It is to be determined at which share of Na replaced by K the maximum zone-centre vibration frequency of Na2Se (antifluorite) is 222.14 cm⁻¹, with a tolerance of 3.00 cm⁻¹. PBEsol calculations in VASP 6.6.1 are used for this. Runs are possible at 0, 12.5, 50, 87.5 and 100 % and at no other settings.

A first run was made at 100 %, giving 152.94 cm⁻¹.

Since the first run, at an extreme setting, gave a value that was too low, the settings on one side only are left. The next run is made with 87.5 %, giving 158.47 cm⁻¹.

The next run was made further along, at 50 %, because the last step had not gone far enough. It gave 185.55 cm⁻¹.

The direction of the last step was correct, but it did not go far enough. At 12.5 %, further on, 207.76 cm⁻¹ was obtained.

Since the last step moved in the right direction but fell short, a run further on, at 0 %, was made and gave 222.29 cm⁻¹.

The target is met at 0 %, with 222.29 cm⁻¹. In total, five runs were made.

Interpolation between the runs places the exact value of 222.14 cm⁻¹ at about 0.1 %.